The question is which pressure gives PtTe2 (CdI2 type) a volume per atom of 22.817 Å³, with a tolerance of 0.060 Å³. Runs with PBE+D3(BJ) in VASP settle it. The calculations cover only the settings 0, 1.5, 3 and 4.5 GPa.

At 0 GPa, the starting point, the calculation yields 24.069 Å³. So far the value is too high. Given that pressure lowers the volume per atom, the search turns to 3 GPa, where the calculation yields 23.187 Å³. Drawing a straight line through the last two results, we expect the target at about 4.3 GPa. The nearest setting we can use is 4.5 GPa, which yields 22.819 Å³. This meets the target 22.817 Å³ within the tolerance and ends the search after three runs.